The question here is at which pressure the change in volume per atom of YIn3 (Cu3Au type) reaches −8.467 %, to within 0.300 %. We answer it with LDA calculations in SIESTA. Only the settings 2, 4, 6 and 8 GPa are available for runs.

The first run, at 4 GPa, gives −4.871 %. That is too high, and a single run does not show which way to go, so a second run is made at 6 GPa. It gives −6.877 %.

A linear estimate from the last two runs gives about 7.6 GPa. The nearest setting we can use is 8 GPa, and it yields −8.669 %. That is close enough to the target of −8.467 %, and the search stops after three runs.

For reference, all runs are set out here in chronological order.

| pressure (GPa) | change in volume (%) |
|---|---|
| 4 | −4.871 |
| 6 | −6.877 |
| 8 | −8.669 |